Which of the 13 crystals that contain silicon has a volume per atom of 13.15 Å³, to within 0.60 Å³? The volume per atom is calculated for one candidate at a time with rev-vdW-DF2 in VASP. For all candidates, the mean atomic mass is available in advance:

```
candidate          mean atomic mass (u)
ZrSiC2 (P6_3mc)                      36
SiGe5Sn4 (Imm2)                      87
Si4Ge2PbC3 (Imm2)                    50
ZrSi4Ge3C2 (R3m)                     45
Si2Te5SeC (P3m1)                     87
ZrNb2PdSi4 (Pm)                      62
NbSiC2 (R3m)                         36
SiPBr (Ima2)                         46
CdSiAsI (P3m1)                       86
NiSiP2Se6 (C2)                       62
TiW3Si5 (Cm)                         82
AlSiSe (R-3m)                        45
WSiO4 (P-4m2)                        46
```

The choice of candidate is guided by earlier results for crystals that contain silicon: in these, the mean atomic mass and volume per atom mostly rise together, so a higher mean atomic mass points to a larger volume per atom. The calculation for AlSiSe, the first candidate, yields a volume per atom of 23.58 Å³. The result lies above the target. We therefore move to a lower mean atomic mass and try ZrSiC2 (36 u), which gives 13.32 Å³. With this result inside the tolerance, the crystal sought has been found.